Here we search among crystals. There are 15 crystals of the Cu3Au type to choose from. We want a Debye temperature of 169.1 K (within 9.0 K). Each calculation uses SevenNet 0.13.0 with SevenNet-0 and covers one candidate. The table below lists the volume per atom for each candidate. These values come from earlier calculations.

| candidate | volume per atom (Å³) |
|---|---|
| Zr3Ga | 20.75 |
| TiPt3 | 15.44 |
| Mg3In | 22.84 |
| NiCu3 | 11.57 |
| NbZn3 | 15.38 |
| Co3Au | 12.77 |
| YPt3 | 17.60 |
| TiNi3 | 11.73 |
| PdPt3 | 15.64 |
| YAl3 | 19.38 |
| NiPt3 | 14.56 |
| Fe3Sn | 13.86 |
| ThPb3 | 29.89 |
| Ni3Rh | 11.80 |
| InPt3 | 16.65 |

For crystals of the Cu3Au type, past results show a trend. When the volume per atom is larger, the Debye temperature is mostly lower. We let this guide the search.

We start with PdPt3. The result is 219.7 K. Too high, so the next pick has a larger volume per atom. That is YPt3, at 17.60 Å³, and it comes out at 216.6 K. Above the target, so the next candidate should have a larger volume per atom. Zr3Ga, at 20.75 Å³, gives 178.5 K. Fit a straight line to the last two points. The target falls at a volume per atom of roughly 21.53 Å³. We pick Mg3In (22.84 Å³), the nearest one left. We get 170.6 K. We have found the crystal we were looking for. The search is over.